To determine at which biaxial strain in the (110) plane the in-plane stress of Sn (I4/mmm) comes to -1.133 GPa (within 0.100 GPa), we performed a series of r2SCAN calculations with VASP 6.6.1. Runs can be carried out only at -2.4, -1.2, +1.2 and +2.4 %, with no intermediate settings.

The first run, at +1.2 %, gives 0.605 GPa.
It is known that more stretching needs more tensile stress. As the value reached so far is too high, the search moves to the side this points to, where -2.4 % gives -1.070 GPa.
Since this is within the tolerance, the search is complete after two runs.